# Finding a crystal with a target formation energy among crystals that contain aluminium

The task is to find, among 10 crystals that contain aluminium, a crystal with a formation energy of −1.43 eV/atom within 0.05 eV/atom. We calculate one candidate after another with LDA, using CP2K.

From earlier calculations, I already know the mean nearest-neighbour distance of every candidate:

\begin{tabular}{lrr}
\hline
candidate & structure & mean nearest-neighbour distance (Å) \\
\hline
Al4AsP3 & Pm & 2.3218 \\
ScAlN2 & P-6m2 & 2.0151 \\
Al4SbAsN2 & P3m1 & 2.1236 \\
Y2AlGaN4 & P2/m & 2.1939 \\
AlGaAsP & I2\_12\_12\_1 & 2.3766 \\
AlGaIn3P5 & Cm & 2.4099 \\
GaAlN2 & P3m1 & 1.8931 \\
Al2NCl & Pmn2\_1 & 2.0708 \\
AlGaCuAgTe4 & I-4 & 2.5785 \\
Sc2Al2GaN5 & R3m & 1.9297 \\
\hline
\end{tabular}

For crystals that contain aluminium, earlier results link a larger mean nearest-neighbour distance to a higher formation energy in most cases, and this guides the choice. We begin the search with Sc2Al2GaN5. Its formation energy comes out as −1.58 eV/atom. This is below the target, so we pick a crystal with a larger mean nearest-neighbour distance next: ScAlN2, with a mean nearest-neighbour distance of 2.0151 Å. It gives −1.82 eV/atom. The rule of thumb fails for ScAlN2, whose result lies further from the target. Clearly the mean nearest-neighbour distance does not tell the whole story, and the search goes on. With the result below the target, we turn to a larger mean nearest-neighbour distance. The candidate Y2AlGaN4 has a mean nearest-neighbour distance of 2.1939 Å and gives −1.42 eV/atom. The result falls within the tolerance, so this is the crystal the search is after.